Screening crystals of two elements by minimum direct gap

We look for a minimum direct gap of 2.13 eV, within 0.20 eV, among 15 crystals of two elements, calculating one candidate at a time with HSEsol in the unnamed plane-wave code. The crystal structures were relaxed beforehand with another method, PBE. The mean atomic mass of every candidate is already known:

| candidate | mean atomic mass (u) |
|---|---|
| AlN (wurtzite) | 20 |
| GeC7 (P-43m) | 20 |
| SnO2 (rutile) | 50 |
| PbS (rock salt) | 120 |
| Ta2O5 (Pmmn) | 63 |
| NbN (I4_1md) | 53 |
| TiGe (zinc blende) | 60 |
| SiGe (R-3m) | 50 |
| SiGe3 (P2/m) | 61 |
| SiC (wurtzite) | 20 |
| TiO2 (P4_2/mnm) | 27 |
| CdO (wurtzite) | 64 |
| GaN (rock salt) | 42 |
| BN (zinc blende) | 12 |
| TiO2 (rutile) | 27 |

In earlier results for crystals of two elements, the minimum direct gap mostly falls as the mean atomic mass rises, so a higher mean atomic mass points to a smaller minimum direct gap. This guides our choice.

Starting with CdO, we get a minimum direct gap of 0.97 eV.

This lies below the target. A crystal with a lower mean atomic mass comes next, namely NbN (53 u), and the result is 1.27 eV.

That is too low, so the next crystal should have a lower mean atomic mass: GaN, with 42 u. It gives 3.57 eV.

Too high. We pick a crystal with a higher mean atomic mass, SnO2 (50 u), and get 2.27 eV.

This is the crystal we were looking for.